The task is to find the pressure that brings the volume per atom of Ba2ZrRuO6 (P4/mmm) to 14.142 Å³, within 0.030 Å³. Each run is a calculation with PET-OMat-S in UPET 0.3.1. Only the settings 0, 1.5, 3, 4.5 and 6 GPa can be computed. Values between them are not available.

The search starts at 0 GPa, which gives 14.275 Å³. The current value is too high. We recall that pressure lowers the volume per atom. This points to 1.5 GPa as the next setting, and the calculation gives 14.134 Å³. That value falls within the tolerance, and the search stops here. By interpolation, the setting for exactly 14.142 Å³ is about 1.41 GPa.